Using VASP with r2SCAN, I went through 10 crystals of four elements one at a time to find one with a mean nearest-neighbour distance of 2.439 Å, within 0.030 Å. Here is the known mean atomic mass for every candidate:

```
candidate,structure,mean atomic mass (u)
InNi3Au3Sn,Pmm2,125.1
AlIn3As2N2,C2,68.7
Nb2CrMoN2,P4mm,60.3
In5As2P2N,R3m,80.0
AlIn2PN2,I-4m2,52.6
Cs2NaLaCl6,Fm-3m,64.0
HfTi2NbO8,Pmmm,41.3
TaNbRuW,F-43m,139.7
AlGaIn2P4,P-42m,56.3
LaTaPb2O6,P4/mmm,83.0
```

Guide for the choice: in earlier results for crystals of four elements, those with a higher mean atomic mass mostly also have a larger mean nearest-neighbour distance.

1. I started with HfTi2NbO8, which gives a mean nearest-neighbour distance of 2.002 Å.
2. The result is below the target, so the next candidate should have a higher mean atomic mass. In5As2P2N has 80.0 u and comes out at 2.461 Å.

This result fits, so this crystal is the answer and the search ends.